Which biaxial strain in its plane brings the mean nearest-neighbour distance of TaMoO4 (single layer) to 2.030 Å, give or take 0.002 Å? The answer comes from PBEsol calculations in GPAW. Results are available for -1.5, -0.75, 0, +0.75 and +1.5 %, and nowhere in between.

First, at 0 %: 2.038 Å. The value so far is too high. Since stretching a crystal usually moves its atoms apart, the next run uses −0.75 %, which gives 2.030 Å. This meets the target: at −0.75 % the value is 2.030 Å, close enough to 2.030 Å, after two runs in all.